## Target minimum direct gap within a group of crystals that contain zinc

Target: a minimum direct gap of 0.90 eV, within 0.10 eV. Candidates: 10 crystals that contain zinc. Each is calculated in turn with PBE in VASP. From earlier calculations, the candidates have the following values of volume per atom.

<table>
<tr><th>candidate</th><th>structure</th><th>volume per atom (Å³)</th></tr>
<tr><td>Ca5ZnO6</td><td>P2/m</td><td>13.49</td></tr>
<tr><td>Zn5SnSe3S3</td><td>P3m1</td><td>23.82</td></tr>
<tr><td>Zn2Ga2CdGeO8</td><td>Cm</td><td>11.71</td></tr>
<tr><td>Zn3BeTe4</td><td>Cm</td><td>27.68</td></tr>
<tr><td>Zn3Cd5S8</td><td>Cm</td><td>23.72</td></tr>
<tr><td>MgZnO2</td><td>Pmmn</td><td>9.90</td></tr>
<tr><td>CdZnS2</td><td>P6_3mc</td><td>23.09</td></tr>
<tr><td>Zn2Cd3HgS6</td><td>Cm</td><td>24.16</td></tr>
<tr><td>Cs2Zn3SeN2</td><td>P6/mmm</td><td>31.05</td></tr>
<tr><td>LiNbZnO4</td><td>P4_322</td><td>11.43</td></tr>
</table>

For crystals that contain zinc, earlier results indicate that the minimum direct gap is mostly smaller where the volume per atom is larger. The search uses this to decide which candidate to try. First candidate: Zn3Cd5S8, with 1.22 eV. That is too high. So the next candidate has a larger volume per atom: Zn2Cd3HgS6, with 24.16 Å³. It gives 0.88 eV. This is the one that was looked for, with the target of 0.90 eV met.